**A target band gap among crystals that contain scandium**

This search looks for a crystal with a band gap of 3.548 eV, within 0.100 eV, among 10 crystals that contain scandium. The band gap is calculated with PBEsol in Quantum ESPRESSO 7.5, one candidate at a time. Earlier calculations provide the starting data. The table lists the volume per atom for each candidate.

```
candidate     structure  volume per atom (Å³)
NaScSn     half-Heusler                 24.93
ScGeSbTe4         I-4m2                 29.43
Sc3PbB            Pm-3m                 19.79
Y2ScAg3O6          C2/m                 15.25
YSc2InN4           Cmmm                 12.33
LaSc3        Cu3Au type                 26.24
LaYScAlO6           I-4                 11.45
ScInN2           P4/nmm                 11.84
Sc2GeS4           I-4m2                 19.89
Sc3GaN4           Pm-3m                 10.82
```

Among crystals that contain scandium, a larger volume per atom mostly goes with a smaller band gap. The search uses this to choose the next candidate.

The first calculation is for YSc2InN4. The band gap is 0.710 eV. The value falls short of the target. A crystal with a smaller volume per atom is chosen next: LaYScAlO6, at 11.45 Å³. It gives 3.529 eV. This crystal is the one that was looked for. The search ends here.